A crystal with a set Debye temperature, chosen from crystals that contain antimony

The Debye temperature of 11 crystals that contain antimony is calculated one by one with PET-OMat-S in UPET until one comes within 6.0 K of 352.8 K. The table below gives the known mean atomic mass of each candidate.

```
candidate            mean atomic mass (u)
AlHgSbSe (R3m)                     107.08
Al6InSb7 (R3m)                      80.65
CdFeCoSb2P6O24 (R3)                 29.73
AlCdSbS (R3m)                       73.30
In4SbAsP2 (R3m)                     89.74
VSbC2 (P6_3mc)                      49.18
Al4SbAs2P (Cmmm)                    51.31
Al4InSb5 (Imm2)                     83.15
Al3In2Sb4P (R3m)                    82.86
Ni3Sb4 (C2/m)                       94.73
FeHgSb2 (P-3m1)                    124.99
```

Since earlier results for crystals that contain antimony show that those with a higher mean atomic mass mostly have a lower Debye temperature, the mean atomic mass of each candidate offered a guide to where its Debye temperature would lie.

For the first candidate, Al4SbAs2P, the calculated Debye temperature is 335.0 K. This is below the target, and VSbC2 is chosen next for its lower mean atomic mass of 49.18 u. It yields 356.4 K. With this, the search has found the crystal it was looking for after two runs.